Task: find which of 8 single layers has an ionisation energy of 5.225 eV, within 0.010 eV. The ionisation energy is calculated for one candidate at a time, with PBE in CP2K. The crystal structures were relaxed beforehand with r2SCAN. The candidates and their band gap, as found in earlier calculations, are as follows.

| candidate | band gap (eV) |
|---|---|
| PbBi2Te4 | 0.971 |
| GaTe | 1.521 |
| Pb3Bi5SbTe12 | 0.943 |
| Ga3TeSe2 | 1.638 |
| Pb3BiSb5Te12 | 0.804 |
| PbSb2Te4 | 0.752 |
| Pb3Bi2Sb4Te12 | 0.813 |
| GaSe | 1.904 |

Guide for the choice: among single layers, a larger band gap has mostly come with a higher ionisation energy in earlier results. The first run is on Ga3TeSe2. It gives 5.415 eV. Too high, so we look for a smaller band gap. PbBi2Te4 has 0.971 eV. It gives 5.409 eV. Above target. Next candidate: PbSb2Te4, whose band gap is smaller at 0.752 eV. Result: 5.173 eV. A linear estimate puts the target at about 0.800 eV in band gap. The nearest candidate left is Pb3BiSb5Te12, with 0.804 eV. Result: 5.232 eV. That matches the target of 5.225 eV. This is the crystal sought.